## A crystal with the wanted density among crystals that contain hafnium

We search 15 crystals that contain hafnium for one with a density of 10.3 g/cm³, give or take 0.3 g/cm³, running PBEsol in VASP for one candidate at a time. Each candidate comes with a known mean atomic mass, as follows:

| candidate | structure | mean atomic mass (u) |
|---|---|---|
| ZrHfTiSe6 | P3m1 | 87.93 |
| Zr3HfO8 | C2/c | 48.35 |
| Hf4CN3 | I4/mmm | 96.00 |
| Hf3Ti2Nb2C7 | Imm2 | 64.36 |
| BaHfN2 | P4/nmm | 85.96 |
| MgHf4Al6Au | C2/m | 91.43 |
| Zr2HfAl3Ni3 | Amm2 | 68.66 |
| HfNiRuSi2 | Cccm | 78.88 |
| Hf3Pd5 | P4/mmm | 133.45 |
| Sr3HfSn2O9 | P4/mmm | 54.85 |
| HfNbC2 | P-6m2 | 73.85 |
| Sr3Zr2HfO9 | Cmmm | 51.19 |
| ZrHf2GeO8 | Amm2 | 54.07 |
| Hf8Si7Ge | C2/m | 106.07 |
| CaHfHg3Pd7 | Pm | 130.44 |

Among crystals that contain hafnium, a higher mean atomic mass mostly goes with a higher density, according to earlier results. The search uses this to pick candidates. We begin the search at Zr2HfAl3Ni3, which yields 7.4 g/cm³. We need a higher value and turn to Hf8Si7Ge, with a higher mean atomic mass of 106.07 u. It returns 10.2 g/cm³. This crystal fits 10.3 g/cm³, so the search closes after two runs.